This section finds the pressure giving Te (P3_121) a density of 5.4 g/cm³, within 0.1 g/cm³, using PBE calculations in the unnamed plane-wave code. Runs exist for -1, 0, 7.5 and 10 GPa only. Other settings are not covered.

The search starts at 0 GPa, which gives 6.0 g/cm³. −1 GPa is chosen next. The value so far is too high, and pressure raises the density. The run with −1 GPa gives 5.4 g/cm³. That lies within the tolerance, so no further runs are made.